Among 12 crystals of space group Immm, one with a Sommerfeld coefficient of 2.27 mJ/(K²·mol of atoms) is sought, within 0.20 mJ/(K²·mol of atoms). The Sommerfeld coefficient comes from PBEsol+DMFT runs in w2dynamics, one candidate after the other. The crystal structures were relaxed beforehand with r2SCAN. The calculations assume a paramagnet at 600 K.

Known values of the maximum instantaneous d-shell moment, from earlier calculations:

| candidate | max. instantaneous moment of a d shell (μB) |
|---|---|
| Ba2CuO3 | 0.7 |
| Ir3RuO8 | 1.4 |
| PdRh2 | 1.3 |
| PtRu2 | 1.6 |
| VGe3S8 | 1.8 |
| V3GeS8 | 2.0 |
| Pt2Mo | 1.8 |
| CuPb2O3 | 0.7 |
| Pd2Mo | 1.8 |
| Ti3VS8 | 1.9 |
| MoPb3O8 | 1.6 |
| Mg2NbO3 | 1.8 |

In earlier results for crystals of space group Immm, maximum instantaneous d-shell moment and Sommerfeld coefficient mostly rise together. A candidate with a larger maximum instantaneous d-shell moment is therefore expected to have a larger Sommerfeld coefficient.

For VGe3S8, the first candidate, the Sommerfeld coefficient comes out as 0.72 mJ/(K²·mol of atoms). Too low. Next comes V3GeS8, with a larger maximum instantaneous d-shell moment of 2.0 μB. Result: 6.17 mJ/(K²·mol of atoms). A linear estimate from the last two results gives a maximum instantaneous d-shell moment of about 1.9 μB. The closest remaining candidate is Ti3VS8, with 1.9 μB. It gives 2.24 mJ/(K²·mol of atoms). The result lies within the tolerance, so this is the crystal being sought.